# Finding the strain along [100] under uniaxial stress that gives Ba2LaNbO6 (C2/m) a chosen transverse strain

At which strain along [100] under uniaxial stress does the transverse strain of Ba2LaNbO6 (C2/m) reach 0.6 %, within 0.1 %? We answer this with calculations using PET-MAD-S 1.6 in UPET. Runs can be done at -2, -1, +1 and +2 %, and at no other setting.

Run 1 is at +1 % and gives -0.3 %. The next run uses -1 % and gives 0.3 %. This choice follows from two facts: the value so far is too low, and a crystal that is stretched in one direction usually shrinks across it. The linear estimate from the last two runs is about -2.0 %. At -2 %, the nearest available setting, the result is 0.6 %. No further runs are needed, because this value is within the tolerance. In total, the search took three runs.

All runs from this section are collected in the following table, in the order they were carried out.

| strain (%) | transverse strain (%) |
|---|---|
| 1 | -0.3 |
| -1 | 0.3 |
| -2 | 0.6 |